Finding the share of Zr replaced by Al that gives ZrB2 (P6/mmm) a chosen volume per atom

Using PET-OMAD-S in UPET, we look for the share of Zr replaced by Al that brings the volume per atom of ZrB2 (P6/mmm) to 9.5 Å³, within 0.1 Å³. You may choose only among 0, 33.3, 66.7 and 100 %, since no other settings can be run.

As a starting point, we take 0 %. The result is 10.1 Å³.
The first run was made at an extreme setting, and the result was above the target. This leaves settings on one side only. We therefore try 66.7 % next and obtain 9.2 Å³.
From the last two runs, a linear estimate gives about 44 %. The run at 33.3 %, the nearest setting available, yields 9.7 Å³.
Since 33.3 % and 66.7 % are neighbours and their results bracket 9.5 Å³ without either being close enough, no setting satisfies the tolerance. We report 33.3 % as the closest, with 9.7 Å³, and note that linear interpolation gives about 47 % for the target.